**Searching crystals of four elements for a wanted minimum direct gap**

Which of these 10 crystals of four elements has a minimum direct gap of 2.6 eV, within 0.1 eV? We calculate the minimum direct gap for one candidate at a time, using rVV10 in VASP. From earlier calculations we already know the mean nearest-neighbour distance of each candidate. Here they are:

| candidate | mean nearest-neighbour distance (Å) |
|---|---|
| H2SeC4N (P2_1/c) | 1.293 |
| GeBi3SbTe7 (P3m1) | 3.112 |
| WMoTe2S2 (P3m1) | 2.563 |
| HfSnSe2S2 (P3m1) | 2.649 |
| SrTi2PbO6 (P4mm) | 2.079 |
| LuPbAsI2 (P-6m2) | 3.073 |
| HfPtSe2S2 (P2/m) | 2.530 |
| H4CN2O (P-42_1m) | 1.086 |
| Ca2TiSnO6 (P4mm) | 2.034 |
| In2CdSnO4 (P4mm) | 2.235 |

Earlier results for crystals of four elements show that those with a larger mean nearest-neighbour distance mostly have a smaller minimum direct gap. We use this to guide our choice.

The first candidate is HfPtSe2S2, which gives 0.7 eV.

We are below the target, which points to a smaller mean nearest-neighbour distance. The next candidate is H2SeC4N, with a mean nearest-neighbour distance of 1.293 Å, and it gives 2.6 eV.

The result for H2SeC4N is 2.6 eV, which meets the target. We can stop here, after two runs.